Strain along [001] under uniaxial stress and the uniaxial stress of WMoO6 (Cmm2)

Search for the strain along [001] under uniaxial stress that brings the uniaxial stress of WMoO6 (Cmm2) to -1.3 GPa, within 0.2 GPa. The values are calculated with PBEsol in CP2K. Runs can be made only at -3, -1.5, +1.5 and +3 %. Settings in between cannot be run.

Start at -3 %. Result: -2.3 GPa. Because more stretching needs more tensile stress and the current value is too low, the next setting to try is +1.5 %. This yields 1.4 GPa.

A straight line through the last two runs reaches the target at about -1.8 %. The nearest available setting is -1.5 %. It gives -1.3 GPa. That meets the tolerance, and the search stops after three runs.